In this example we search among 10 crystals of three elements. The goal is an effective electron mass of 0.288 mₑ, within 0.010 mₑ. We run TPSS calculations in VASP, one candidate after another. Before we start, let us look at what is known. Earlier calculations provide the band gap of each candidate. The table lists them.

```
candidate         structure  band gap (eV)
SnSiO4               P2_1/c            2.2
GaInS3                   Cc            1.6
TlGeI3     cubic perovskite            0.5
Cd3Te2Se               Imm2            0.7
AlBN2                   R3m            3.2
InAlN2                 R-3m            1.7
Al3P2N                 Imm2            0.4
GaInN2                 R-3m            0.5
BeSO4                   I-4            7.3
YInN2                  R-3m            1.5
```

For crystals of three elements, a larger band gap mostly goes with a larger effective electron mass. Earlier results show this. It helps us pick the next candidate.

We start with Cd3Te2Se. The calculation gives 0.068 mₑ. This falls short of the target. Next we look for a larger band gap. We take AlBN2, whose band gap is 3.2 eV. It yields 0.415 mₑ. A straight line through the last two results puts the target at a band gap of about 2.3 eV. Of the remaining candidates, SnSiO4 comes nearest (2.2 eV), and it gives 0.281 mₑ. This crystal fits. The search is over.